Dependence of the volume per atom of Pt4Si3Ge (Pm) on strain along [100] under uniaxial stress

At which strain along [100] under uniaxial stress does Pt4Si3Ge (Pm) attain a volume per atom of 15.160 Å³, within 0.010 Å³? The question was addressed by a series of PBEsol calculations in VASP. Only the settings -2.4, -1.2, 0, +1.2 and +2.4 % can be used for the runs.

An initial calculation at 0 % resulted in 15.222 Å³. As the result is too high and stretching a crystal usually gives it more volume, the search was moved accordingly. With -2.4 %, 15.102 Å³ was obtained. Joining the last two results by a straight line puts the target at roughly -1.2 %. At -1.2 %, the nearest available setting, the result was 15.162 Å³. With this result inside the tolerance, the search was concluded after three runs.